### The elastic constant C12 across crystals that contain aluminium and how to hit a target

Using UPET with PET-MAD-S 1.6+D3(BJ), we calculate the elastic constant C12 of 11 crystals that contain aluminium one at a time until one comes within 4 GPa of 21 GPa.

The formation energy of every candidate is already known from earlier calculations. The table below collects these values.

```
candidate          formation energy (eV/atom)
Al2InBi3 (I-4m2)                       0.0135
AlGa4Sb5 (R3m)                        -0.2167
Sc2Al2InN5 (R-3m)                     -1.4674
AlGaSbAs (R3m)                        -0.3568
Al2SbAs (R3m)                         -0.3668
Al2BAsP2 (I-4m2)                      -0.3335
V3Al3N8 (R-3m)                        -1.0393
Al5Sb2P3 (R3m)                        -0.4395
GaAlN2 (P3m1)                         -1.2036
AlInS3 (R32)                          -1.0464
YAlN2 (R-3m)                          -1.5873
```

The choice is guided by earlier results for crystals that contain aluminium: those whose formation energy is higher mostly have an elastic constant C12 that is lower.

1. The search opens with AlGa4Sb5, and its elastic constant C12 is 33 GPa.
2. The last result is too high, which points to a crystal with a higher formation energy. For Al2InBi3, with 0.0135 eV/atom, we get 19 GPa.

So this crystal is the one sought, found in two runs.